**Finding the pressure that gives Au2Bi (cubic Laves) a chosen density**

This search asks which pressure gives Au2Bi (cubic Laves) a density of 16.162 g/cm³, with a tolerance of 0.010 g/cm³. The answer comes from a series of calculations with PET-OMAD-S in UPET 0.3.1. Only 0, 0.5, 1 and 1.5 GPa are available as settings for the runs, and any answer must be chosen from among them.

We begin with a first run at 0 GPa, which gives 16.031 g/cm³. Since the result so far is too low and since pressure raises the density, the sensible next step is 1 GPa. Running it gives 16.162 g/cm³. This is close enough to 16.162 g/cm³ to count as a match, so no further runs are needed. In total we made two runs.